**Finding the biaxial strain in the (001) plane that gives Sr2TiMnO6 (P4/mmm) a wanted strain normal to the plane**

The task: find the biaxial strain in the (001) plane at which Sr2TiMnO6 (P4/mmm) has a strain normal to the plane of −1.01 %, to within 0.10 %. Each run is a SevenNet-l3i5 calculation in SevenNet 0.13.0. Keep in mind that runs can be done at -1.6, -0.8, +0.8 and +1.6 % and nowhere in between.

A first run at −0.8 % gives 0.53 %. The value is too high. Since a crystal that is stretched in a plane usually gets thinner across it, the next setting to try is +0.8 %, which gives −0.49 %. A straight line through the last two runs reaches the target at about +1.62 %. The nearest available setting is +1.6 %, which gives −0.94 %. That is close enough to the target of −1.01 %, and we are done after three runs.